The density of Ba2TiSnO6 (Fm-3m) as a function of biaxial strain in the (001) plane

At which biaxial strain in the (001) plane does the density of Ba2TiSnO6 (Fm-3m) reach 6.354 g/cm³, within 0.010 g/cm³? We answered this with calculations using PET-OMat-S in UPET 0.3.1. The available runs are restricted to -0.8, 0, +0.8 and +1.6 %, and intermediate settings were not computed.

The search began at 0 %, where the value is 6.419 g/cm³. The value so far is too high, and since stretching a crystal usually lowers its density, the next run moved to +1.6 %, which gave 6.289 g/cm³. The last two runs, joined by a straight line, suggest roughly +0.80 %, and the nearest setting we could use, +0.8 %, yields 6.355 g/cm³. This meets the target: at +0.8 % the value is 6.355 g/cm³, after three runs in total.

Taken together, the runs described above are shown in the table below in the sequence in which they were done.

| strain (%) | density (g/cm³) |
|---|---|
| 0 | 6.419 |
| 1.6 | 6.289 |
| 0.8 | 6.355 |